Finding the biaxial strain in the (001) plane that sets the mean nearest-neighbour distance of AlGa6InN8 (P-42m)

Which biaxial strain in the (001) plane brings the mean nearest-neighbour distance of AlGa6InN8 (P-42m) to 1.9703 Å within 0.0010 Å? Runs with PBE in Quantum ESPRESSO 7.5 answer this. Calculations exist for -2.4, -1.2, 0, +1.2 and +2.4 % and for no other settings.

First run: -2.4 %, giving 1.9503 Å. So far the result is too low. We know that stretching a crystal usually moves its atoms apart. This points to -1.2 %, which gives 1.9569 Å. The linear estimate is about +1.2 %. We use +1.2 %, the nearest setting, and obtain 1.9703 Å. The result meets the tolerance. We stop here.